## The Fermi velocity of CuPtSn2 (P-3m1) as a function of biaxial strain in the (0001) plane

In this example, runs with PBEsol in FLEUR MaX-R8.1 are made at different settings of biaxial strain in the (0001) plane until the Fermi velocity of CuPtSn2 (P-3m1) lies within 0.05 ×10⁵ m/s of 9.54 ×10⁵ m/s. Only the settings -1.6, -0.8, 0, +0.8 and +1.6 % can be computed.

The first run, at 0 %, gives 9.12 ×10⁵ m/s.
This is too low. One run does not show which direction to take, so a second run is made at -1.6 %, giving 9.70 ×10⁵ m/s.
A straight line through the last two runs reaches the target at about -1.16 %. The nearest available setting is -0.8 %, which gives 9.44 ×10⁵ m/s.
Thus no setting qualifies. The target of 9.54 ×10⁵ m/s is bracketed by -1.6 % and -0.8 %, adjacent in the list of settings, and both fall outside the tolerance. Closest: -0.8 %, with 9.44 ×10⁵ m/s. Linear interpolation between the two results: about -1.11 %.